# Biaxial strain in the (0001) plane required for a target density in MnCdO2 (R-3m)

The biaxial strain in the (0001) plane at which MnCdO2 (R-3m) has a density of 6.488 g/cm³ (tolerance 0.020 g/cm³) is determined from a series of SevenNet-l3i5 calculations with SevenNet 0.13.0. Calculations are available only at -2.4, -1.2, 0, +1.2 and +2.4 %.

The search begins at 0 % with a result of 6.615 g/cm³. The result is too high. The next setting, +2.4 %, was taken on the side indicated by the fact that stretching a crystal usually lowers its density. It gave 6.456 g/cm³. Runs at 0 % and +2.4 % enclose the target. The intermediate setting +1.2 % gives 6.533 g/cm³. Neither +1.2 % nor +2.4 % gives a result within the tolerance, although the target 6.488 g/cm³ lies between their results and no setting lies between them. The better of the two is +2.4 %, at 6.456 g/cm³. The linear estimate for the target is about +1.9 %.